**The density of ZrC (rock salt) as a function of the share of C replaced by N**

Using LDA in Quantum ESPRESSO, we seek the share of C replaced by N for which the density of ZrC (rock salt) comes to 7.533 g/cm³, allowing a tolerance of 0.030 g/cm³. Runs were possible at 0, 25, 50, 75 and 100 % and at no other settings, which limits the question to these points.

We begin at 50 %, which yields 7.187 g/cm³. The result lies below the target, and with only one run the direction is unknown, so a second run follows at 0 %, giving 6.856 g/cm³. The direction was wrong, so the next run is placed on the other side, at 75 %, and gives 7.364 g/cm³. A straight line through the last two runs reaches the target at about 100 %. The nearest available setting is 100 %, which gives 7.542 g/cm³. The result falls within the tolerance, which ends the search after four runs.